This workflow searches 11 crystals that contain zinc for a bulk modulus of 112.1 GPa, accepting results within 4.0 GPa. Each candidate is calculated in turn with SevenNet-l3i5 in SevenNet. The candidates and their formation energy, as found in earlier calculations, are as follows.

| candidate | structure | formation energy (eV/atom) |
|---|---|---|
| ZnCdO2 | P-4m2 | -1.194 |
| MgZn3Cu2O6 | R3 | -1.241 |
| Mg3ZnSe4 | Pm-3m | -1.013 |
| MgZnSe2 | P3m1 | -0.968 |
| MgZnCd2Te4 | P3m1 | -0.561 |
| Mg3ZnO4 | P4/mmm | -2.353 |
| MgZnCdS3 | Cmc2_1 | -0.943 |
| Zn2PCl | P-6m2 | -0.235 |
| Zn3Al2GaIn3O12 | Cm | -1.907 |
| ScZn2GaIn2O8 | Pm | -1.910 |
| Mg2ZnSnO4 | Cmmm | -1.702 |

In earlier results for crystals that contain zinc, crystals whose formation energy is higher mostly have a bulk modulus that is lower. This trend steers the search.

We begin with MgZnSe2, which gives 48.6 GPa.

Too low. The next choice is Zn3Al2GaIn3O12, whose formation energy of -1.907 eV/atom is lower, and it yields 159.2 GPa.

Linear estimate for the formation energy at the target: about -1.507 eV/atom. Nearest remaining candidate: Mg2ZnSnO4, at -1.702 eV/atom, giving 138.8 GPa.

The last two results, joined by a straight line, indicate a formation energy of around -1.434 eV/atom. The closest candidate still available is MgZn3Cu2O6 (-1.241 eV/atom). Its result is 114.2 GPa.

As this falls within the tolerance, the search ends with this crystal after four runs.